To identify which of 11 crystals of space group P2/m reaches a density of 5.898 g/cm³ within 0.400 g/cm³, the density is calculated candidate by candidate with PBE as implemented in VASP 6.6.1.

The mean atomic mass is already known for each candidate and is listed in the following table.

\begin{tabular}{lr}
\hline
candidate & mean atomic mass (u) \\
\hline
CoRu & 80.00 \\
Al2CuAg & 56.34 \\
NaFe2S4 & 37.56 \\
VW2MoSi8 & 61.60 \\
Ta3WN4 & 97.84 \\
NaW2S4 & 74.13 \\
Ni3CuAg3AuSn4 & 102.92 \\
Pt3RhO8 & 68.01 \\
AlAgPt2W12 & 170.69 \\
Ti3VO8 & 26.88 \\
SrLuAl4Ge4 & 66.10 \\
\hline
\end{tabular}

In earlier results for crystals of space group P2/m, crystals with a higher mean atomic mass were mostly found to have a higher density, and this was taken into account in choosing the next candidate.

Calculation of Ti3VO8 as the first candidate yields 4.232 g/cm³.

The result lies below the target. Accordingly, NaFe2S4, whose mean atomic mass of 37.56 u is higher, is calculated next and gives 3.350 g/cm³.

The result for NaFe2S4 moved away from the target, contrary to the rule of thumb, so the mean atomic mass alone does not decide the outcome. The search is nevertheless continued. To raise the result, a crystal with a higher mean atomic mass is selected: VW2MoSi8 (61.60 u). Its calculation yields 7.599 g/cm³.

From a straight line through the last two points, the target is expected near a mean atomic mass of 51.98 u. Among those remaining, Al2CuAg (56.34 u) is nearest, and its calculation gives 6.075 g/cm³.

This crystal meets the target within the tolerance and is thus the one being looked for.